This workflow searches for the biaxial strain in the (0001) plane that brings the density of Mn4S3O3 (R32) to 4.63 g/cm³ (tolerance 0.02 g/cm³). Each run is a PBE calculation in GPAW. No intermediate settings are available, as runs are limited to -1.5, 0, +1.5 and +3 %.

At 0 %, the initial run yields 4.57 g/cm³.

Because stretching a crystal usually lowers its density and the current value is too low, the workflow selects -1.5 % as the next setting. It returns 4.67 g/cm³. Between -1.5 % and 0 %, which are neighbours among the available settings, the result passes through 4.63 g/cm³ without either run landing within the tolerance. The closest result is 4.67 g/cm³, from -1.5 %. Interpolating linearly gives an estimate of about -0.9 %.